### Finding the biaxial strain in the (100) plane that gives Hf3SiO8 (Immm) the wanted volume per atom

The question is at which biaxial strain in the (100) plane the volume per atom of Hf3SiO8 (Immm) reaches 11.370 Å³, within 0.020 Å³. I answered it with PET-OMat-S calculations in UPET. Only -2.25, -1.5, -0.75 and 0 % are available as settings for the runs, so intermediate values can't be checked directly.

Starting at 0 %, the result is 11.478 Å³. The value so far is too high. Since stretching a crystal usually gives it more volume, the next setting to try is −1.5 %, which gave 11.239 Å³. Going by a straight line through the previous two points, the target should be near −0.68 %. At −0.75 %, the nearest setting on offer, the result is 11.357 Å³. That's within the tolerance, so the search is done.